**Screening crystals of space group R3m by mean nearest-neighbour distance**

Which of 11 crystals of space group R3m has a mean nearest-neighbour distance of 2.6752 Å, within 0.0200 Å? We calculate the mean nearest-neighbour distance one candidate at a time with PET-OMAD-S in UPET. Below, we list the mean atomic mass of each candidate, available before the search.

```
candidate    mean atomic mass (u)
Ga2In5Sb7                   111.8
Zn3Be2Se2S3                  46.8
TlBAsP                       80.3
Zn2Cd3Se2S3                  72.2
GeSnTeS                      87.8
Sc2SeC                       45.2
Al3InSb4                     85.4
Y2Sc2GaN5                    40.7
Ga4AsP3                      55.8
TaPC2                        59.0
MgZn3HgS5                    58.1
```

Among crystals of space group R3m, a higher mean atomic mass mostly goes with a larger mean nearest-neighbour distance, according to earlier results. The search uses this to pick candidates.

1. First we calculate GeSnTeS and obtain 2.7926 Å.
2. The last value lies above the target, so the next candidate needs a lower mean atomic mass. We choose TlBAsP (80.3 u), which gives 2.1480 Å.
3. A linear estimate from the last two results suggests a mean atomic mass of roughly 86.4 u. The closest remaining candidate is Al3InSb4, with 85.4 u, whose calculation yielded 2.6803 Å.

This crystal meets the criterion, and the search closes.